Out of 12 crystals of space group Cmm2, the search looks for one with a maximum zone-centre phonon frequency without LO shift of 902.18 cm⁻¹ ± 20.00 cm⁻¹. Each candidate is calculated in turn with SevenNet-0+D3(BJ) in SevenNet 0.13.0.

The bulk modulus of each candidate is known from earlier calculations and is listed below.

| candidate | bulk modulus (GPa) |
|---|---|
| Zn2BeCdTe2Se2 | 55.73 |
| Zr2SiSnO8 | 213.00 |
| ZrSi2GeO8 | 232.68 |
| Sc2ZnSe2S2 | 37.85 |
| Ti2SiSnO8 | 221.82 |
| ZnIn2Se2S2 | 38.44 |
| ZnAl2Se2S2 | 50.49 |
| Hf2SiSnO8 | 224.23 |
| Ba3HfTi2O9 | 136.94 |
| SiSnPb2O8 | 153.24 |
| Ba3Ti2SnO9 | 129.68 |
| HfSi2GeO8 | 251.63 |

For crystals of space group Cmm2, earlier results indicate that bulk modulus and maximum zone-centre phonon frequency without LO shift mostly rise together. Candidates with a higher bulk modulus are therefore expected to have a higher maximum zone-centre phonon frequency without LO shift.

The first calculation, for Ba3HfTi2O9, yields 743.10 cm⁻¹. Too low, so the search moves to a higher bulk modulus. Zr2SiSnO8, with 213.00 GPa, gives 791.42 cm⁻¹. This result is too low. A crystal with a higher bulk modulus is therefore next. This is HfSi2GeO8, with a bulk modulus of 251.63 GPa. It gives 895.06 cm⁻¹. This crystal is the one that was sought, and the search ends here.